Search among 8 point defects in crystals that contain indium for a change in volume per atom of 1.530 %, within 0.300 %. Method: vdW-DF-cx in SIESTA, one candidate per run. For each candidate, the distance to the site's neighbours is already available from earlier calculations. Values are listed below.

```
candidate  crystal structure                                              defect  mean distance to neighbours (Å)
InSe                   P-6m2                                              25% Re                           2.4430
Al3InSb4               P-43m                                              25% Ge                           2.5599
InCuAgPt                Pmmm                                            12.5% Zn                           2.8371
Zn3AlInO6                R3m                                            16.7% Cl                           2.6060
In2SeS                   R3m                          As-doped, cell of 28 atoms                           2.6373
In4Sb2AsP                R3m  6.25% Si, −0.5% biaxial strain in the (0001) plane                           2.4965
GaInS2                 P-6m2                                            12.5% Cd                           2.5796
In2SbP                  Pmm2                                              25% Te                           2.9339
```

For point defects in crystals that contain indium, earlier results indicate that distances to the site's neighbours and changes in volume per atom mostly rise together. Candidates are chosen accordingly.

The first candidate is Al3InSb4 with 25% Ge, with a change in volume per atom of -4.679 %. The value is too low. In2SbP with 25% Te, with a larger distance to the site's neighbours of 2.9339 Å, comes next and gives 2.096 %. By a linear estimate from the last two results, the target lies at about 2.9027 Å in distance to the site's neighbours. Next is InCuAgPt with 12.5% Zn (2.8371 Å): 0.168 %. No remaining candidate has a distance to the site's neighbours between 2.8371 Å and 2.9339 Å, the range implied by the results so far and by the search rule. The search therefore ends without a match. Closest value: 2.096 %, for In2SbP with 25% Te.